Among 9 crystals with the rock-salt structure that contain sulfur, the aim is one with an elastic constant C12 of 24.27 GPa, give or take 2.00 GPa. The elastic constant C12 is calculated with PBEsol in GPAW 26.7.0 for one candidate after another. For every candidate, the formation energy is known from previous calculations:

```
candidate  formation energy (eV/atom)
BaS                           -2.1308
CdS                           -0.5552
CaS                           -2.2147
ZnS                           -0.5626
LuS                           -1.9519
NiS                           -0.3210
MgS                           -1.5018
ZrS                           -1.5631
SrS                           -2.2025
```

Previous results offer a hint for crystals with the rock-salt structure that contain sulfur: where the formation energy is higher, the elastic constant C12 is mostly higher too.

A calculation for ZrS opens the search and yields 45.40 GPa. Too high, then. Next is CaS, whose formation energy of -2.2147 eV/atom is lower, and it yields 23.28 GPa. This crystal fits, and the search ends here.